## The formation energy of crystals of space group Cmmm and a search for a chosen value

Among 14 crystals of space group Cmmm, I searched for the one whose formation energy is −2.34 eV/atom, with a tolerance of 0.10 eV/atom. I calculated the formation energy for each candidate in turn using PBEsol in ABINIT 10.8.3.

From earlier calculations, I already knew the mean nearest-neighbour distance of each candidate. These values are listed here:

| candidate | mean nearest-neighbour distance (Å) |
|---|---|
| Mg7ZnO8 | 2.10 |
| Mg7ZnS8 | 2.56 |
| ScHfNi4Si4 | 2.37 |
| Ti3NbN4 | 2.11 |
| HfSiSn2O8 | 1.91 |
| Mg7ZnSe8 | 2.69 |
| Zr4C3O | 2.30 |
| TiGeO4 | 1.91 |
| HfTi3N4 | 2.13 |
| TiTaAl6 | 2.70 |
| ZrGeO4 | 1.94 |
| Hf4C3O | 2.27 |
| ZnAl | 2.63 |
| Ta3Nb | 2.84 |

My choice was guided by a trend in earlier results for crystals of space group Cmmm: those with a larger mean nearest-neighbour distance mostly also have a higher formation energy. My first calculation was for ZnAl, with a result of 0.09 eV/atom. To bring the result down, I went to HfSiSn2O8, which has a smaller mean nearest-neighbour distance (1.91 Å). Its result was −2.35 eV/atom. This crystal matches the target of −2.34 eV/atom within the tolerance, which ended my search.